Finding the biaxial strain in the (001) plane that gives ZnNiCu2 (P4/mmm) a chosen strain normal to the plane

At which biaxial strain in the (001) plane does the strain normal to the plane of ZnNiCu2 (P4/mmm) come to 1.1 %, within 0.2 %? Calculations with CHGNet 0.3.0 in the chgnet package answer this. Runs are available only at the following settings: -1.6, -0.8, +0.8 and +1.6 %.

Starting at −1.6 %, the calculation gives 2.2 %. The value so far is too high. Since a crystal that is stretched in a plane usually gets thinner across it, the next setting to try is +0.8 %, and it gives −1.2 %.

A linear estimate based on the last two runs suggests −0.82 %. Since −0.8 % is the nearest setting available, that is where the next run goes. It gives 1.1 %. That is within the tolerance of the target, so the search ends after three runs in total.